For Mo (bcc), we are looking for the pressure that gives a shear modulus of 129 GPa within 1 GPa. Each run is a PBEsol calculation in Quantum ESPRESSO 7.5. Runs are only possible at 0, 2.5, 5 and 7.5 GPa.

At 5 GPa, the starting point, the result is 132 GPa. That is too high, and one run doesn't tell us which way to go, so we tried 0 GPa next. It gives 125 GPa. Following a straight line through the last two runs, the target should be near 2.9 GPa. At 2.5 GPa, the nearest setting available, we get 129 GPa. With that inside the tolerance, we can stop. The search used three runs altogether.

Here are all the runs so far, in the order they were made.

\begin{tabular}{lr}
\hline
pressure (GPa) & shear modulus (GPa) \\
\hline
5 & 132 \\
0 & 125 \\
2.5 & 129 \\
\hline
\end{tabular}